At which biaxial strain in its plane does the maximum zone-centre phonon frequency without LO shift of NbWTe4 (single layer) reach 263.2 cm⁻¹, within 1.0 cm⁻¹? We answer this with r2SCAN calculations in the unnamed code. No setting other than 0, +1, +2 and +3 % can be sampled.

The search begins at +1 %, with a result of 256.9 cm⁻¹. This is too low, and one run does not show which direction raises it. A second run at +3 % gives 242.6 cm⁻¹. The last two results, joined by a straight line, meet the target at roughly +0.1 %. At 0 %, the nearest setting, the calculation yields 263.8 cm⁻¹. This value falls inside the tolerance, which concludes the search.